# A search over biaxial strain in its plane for a given mean nearest-neighbour distance in NbW2S6 (single layer)

The question is at which biaxial strain in its plane the mean nearest-neighbour distance of NbW2S6 (single layer) reaches 2.395 Å, to within 0.001 Å. We answer it by calculation with PBEsol in VASP. We should keep in mind that runs can only be made at the following settings: -2, -1, 0, +1 and +2 %.

At 0 %, the starting point, the result is 2.404 Å.

The value so far is too high. Since stretching a crystal usually moves its atoms apart, the next setting should lie on the side this indicates, and so we take -1 %, which gives 2.399 Å.

A linear estimate from the last two runs puts the target at roughly -1.8 %. The nearest setting is -2 %, which gives 2.395 Å.

That meets the tolerance, and we can stop after three runs.